# Looking through crystals that contain caesium for the right band gap

In this example we search 14 crystals that contain caesium for one with a band gap of 4.277 eV, within 0.200 eV. Each candidate's band gap is calculated in turn with HSE06@PBE in GPAW. Note for beginners: the structures were not relaxed with the same method. That step was done beforehand with PBEsol. We can make use of the mean atomic mass, which is known for every candidate and given in this table.

```
candidate	structure	mean atomic mass (u)
CsNaCl2	P4/mmm	56.70
Cs3RbSe6	Cm	95.80
Cs3TaO8	I-42m	58.97
Cs3RbI2Br2	R-3m	112.23
Cs2NaLaBr4Cl2	I4/mmm	81.82
Cs3NaIBrCl2	P4/mmm	87.43
Cs2LiBiBr6	P4/mmm	96.12
CsTlICl	P4mm	124.91
Cs4Cl3F	Pm-3m	82.12
CsLaO2	P6_3/mmc	75.95
CsSbP2O8	P-3	37.05
Cs4Ag3AuO4	Fmm2	93.02
CsLiBr2	P4/mmm	74.91
Cs3Bi2Cl9	P321	81.12
```

For crystals that contain caesium, earlier results suggest that the band gap is mostly smaller where the mean atomic mass is higher. This is our guide in choosing the next candidate.

1. The search starts with Cs2LiBiBr6, for which we obtain 1.722 eV.
2. Since the value is too low, we look for a lower mean atomic mass. CsNaCl2 has 56.70 u, and its result is 5.022 eV.
3. A straight line through the last two results puts the target at a mean atomic mass of about 65.60 u. Of the crystals left, Cs3TaO8 comes nearest, with 58.97 u, and it gives 5.585 eV.
4. With Cs3TaO8, we have moved away from the target despite the rule of thumb. The mean atomic mass alone does not decide the result, and we carry on searching. We are above the target, so we go to Cs3Bi2Cl9, whose mean atomic mass is higher at 81.12 u. This gives 3.850 eV.
5. Fitting a straight line to the last two results, we expect the target near a mean atomic mass of 75.67 u. We try CsLaO2, the nearest remaining candidate at 75.95 u, and get 4.402 eV.

That falls within the tolerance, so the search among the crystals is complete.